Calculations with PBEsol in VASP 6.6.1 are used to find the strain along [100] under uniaxial stress at which the density of VNi2 (Immm) comes to 8.393 g/cm³, within 0.005 g/cm³. The runs are limited to 0, +1.5, +3 and +4.5 %, and no other settings can be calculated.

A first run was made at 0 %, giving 8.478 g/cm³. The value obtained so far is too high. Since stretching a crystal usually lowers its density, the next run is made with +3 %, which gives 8.407 g/cm³. Since the last step moved in the right direction but fell short, a run further on, at +4.5 %, was made and gave 8.382 g/cm³. Between the neighbouring settings +3 % and +4.5 %, the results pass the target of 8.393 g/cm³, yet neither is within the tolerance. It is estimated by linear interpolation that the target is reached at about +3.8 %. The closest value obtained is 8.382 g/cm³, with +4.5 %.